The biaxial strain in the (100) plane at which the mean nearest-neighbour distance of AlGa2P3 (Cmc2_1) reaches 2.362 Å, within 0.001 Å, is determined from PBEsol calculations performed with VASP. Only the settings 0, +0.8, +1.6 and +2.4 % were accessible to the calculations.

The first run, at 0 %, gives 2.354 Å. Because stretching a crystal usually moves its atoms apart and the current value was too low, +0.8 % was chosen for the next run, giving 2.362 Å. The target of 2.362 Å is thus met within the tolerance, and no further runs were required.